This section finds the pressure giving WAsI (P-6m2) a density of states at the Fermi level of 0.716 states/eV per atom, within 0.006 states/eV per atom, using SCAN calculations in VASP. Input structures: relaxed with PBE+D3(BJ). Runs exist for 0, 1, 2 and 4 GPa only. Other settings are not covered.

A first calculation at 0 GPa gives 0.830 states/eV per atom. Result of the first run, at an extreme setting: too high. Settings on one side are therefore excluded, and 2 GPa is run next. It gives 0.762 states/eV per atom. The last two runs, joined by a straight line, give an estimate of 3.4 GPa. At 4 GPa, the nearest setting available, the result is 0.714 states/eV per atom. This value meets the target within the tolerance, and the search is finished after three runs.